Question: which of 9 crystals of three elements reaches a density of 3.181 g/cm³, within 0.300 g/cm³? I compute candidates one by one using revTPSS in VASP 6.6.1.

Known values of the mean atomic mass for the candidates:

| candidate | mean atomic mass (u) |
|---|---|
| TiGe2O6 (C222) | 32.12 |
| Ag2HgBi (F-43m) | 156.33 |
| NbVN2 (P4/mmm) | 42.97 |
| Ge2SeS (P4/mmm) | 64.07 |
| YInN2 (R-3m) | 57.94 |
| KMgAs (P4/nmm) | 46.11 |
| AlCu2Pt (P2/m) | 87.29 |
| PbZrO3 (cubic perovskite) | 69.28 |
| Ga2SbP (P3m1) | 73.05 |

Among crystals of three elements, a higher mean atomic mass has mostly gone with a higher density in earlier results. This guides which candidate I try next.

Starting with Ge2SeS, I obtain 5.179 g/cm³. The result is above the target. Next is NbVN2, whose mean atomic mass is lower at 42.97 u. It gives 7.087 g/cm³. The result of NbVN2 moved away from the target, against the rule of thumb, so the mean atomic mass is not all that counts. Being above the target, this points to a lower mean atomic mass, so we try TiGe2O6 at 32.12 u. It yields 3.003 g/cm³. It matches the target of 3.181 g/cm³, and I stop after three runs.